# Which pressure gives GePbO2 (Cm) the band gap I want

To find the pressure at which the band gap of GePbO2 (Cm) comes to 1.28 eV, give or take 0.01 eV, I did a series of LDA runs in GPAW 26.7.0. I used structures that had already been relaxed with rev-vdW-DF2. I have 0, 0.5, 1 and 2 GPa to choose from when setting up runs, and nothing in between.

Starting at 0 GPa, I get 1.45 eV. The next run uses 1 GPa and gives 1.34 eV. I chose it because the first run, made at the extreme setting, gave a result that was too high, so only settings on one side were left. A straight line through the last two runs reaches the target at about 1.55 GPa. The nearest setting available is 2 GPa, which gives 1.28 eV. That is close enough to 1.28 eV, so I ended the search here.

All runs mentioned so far, in the order I made them:

| pressure (GPa) | band gap (eV) |
|---|---|
| 0 | 1.45 |
| 1 | 1.34 |
| 2 | 1.28 |